# Search over biaxial strain in the (0001) plane for a prescribed volume per atom of CsLaS2 (R-3m)

At which biaxial strain in the (0001) plane does CsLaS2 (R-3m) attain a volume per atom of 32.3 Å³, within a tolerance of 0.1 Å³? Calculations with PBEsol in the unnamed plane-wave code are used to answer this. The set of admissible settings is restricted to 0, +1, +2 and +3 %.

An initial calculation at 0 % yields 31.5 Å³. At this stage the result is too low. It is known that stretching a crystal usually gives it more volume. The search therefore moves to +2 %, where the calculated value is 32.3 Å³. This value agrees with the target of 32.3 Å³ within the tolerance, so no further run is required.